We search 15 crystals that contain sulfur for a shear modulus of 50.47 GPa within 1.00 GPa. The shear modulus of each candidate is calculated separately with PET-MAD-S 1.6 in UPET.

The table below gives the volume per atom of each candidate. All values come from earlier calculations.

| candidate | volume per atom (Å³) |
|---|---|
| MgCdHgS3 (P3m1) | 24.7 |
| TiSnS4 (Imma) | 21.8 |
| GeSnTeS (Cm) | 27.7 |
| Zn6Se5S (P3m1) | 22.2 |
| W2MoS6O3 (Cmmm) | 22.3 |
| Cd6TeS5 (C2) | 26.8 |
| NbGaS4 (R-3m) | 19.2 |
| Li2GeSeS2 (Cc) | 21.4 |
| TaVS5 (P-1) | 19.0 |
| Mg3Hg2S5 (I-4m2) | 24.0 |
| Cs2HgTeS (Pmc2_1) | 42.8 |
| Zn5TeSe2S2 (I-4m2) | 22.5 |
| MgZn3HgS5 (R3m) | 21.4 |
| Y2Nb2SeSN4 (P3m1) | 15.3 |
| ZrHf2SnS8 (C2/m) | 23.5 |

The choice of candidates is guided by earlier results for crystals that contain sulfur. In these, the shear modulus is mostly lower when the volume per atom is larger. Starting with MgZn3HgS5, the result is 24.78 GPa. Too low a result calls for a smaller volume per atom. The candidate TaVS5, at 19.0 Å³, gives 50.05 GPa. The crystal therefore meets the target. No further candidates were examined.